The aim here is to find the shear strain between [001] and [010] for which MnGeO4 (Cmmm) has a mean nearest-neighbour distance of 1.8986 Å, to within 0.0006 Å. Calculations were carried out with MACE at the MACE-MPA-0 level. Runs are available at 0, +1.5, +3 and +4.5 % and at no other settings.

Starting at 0 %, we obtain 1.9064 Å.

Since the first run was made at an extreme setting and the value obtained was too high, the remaining settings all lie on one side. Of these, +3 % is the next, and it gives 1.8984 Å.

As this falls within the tolerance, the search stops, having taken two runs in total.

Exactly 1.8986 Å would be expected near +2.93 %, as estimated by interpolation between the runs.